Our aim is to tune the strain along [11-20] under uniaxial stress until the uniaxial stress of NbN (WC type) equals -2.0 GPa within 0.3 GPa, with every step computed using CHGNet 0.3.0 in the chgnet package. Runs can be made at -2, -1, +1 and +2 %, but not at values in between or beyond these.

The search opens with a run at +2 %, and the result is 3.6 GPa.

The result up to this point is too high. It is known that more stretching needs more tensile stress, so the setting has to be shifted accordingly, and with -1 % the calculation gives -1.0 GPa.

From the last two points, a straight line hits the target at about -1.7 %. Running at -2 %, as close as the settings allow, yields -1.9 GPa.

With this result inside the tolerance, the search stops, having taken three runs in total.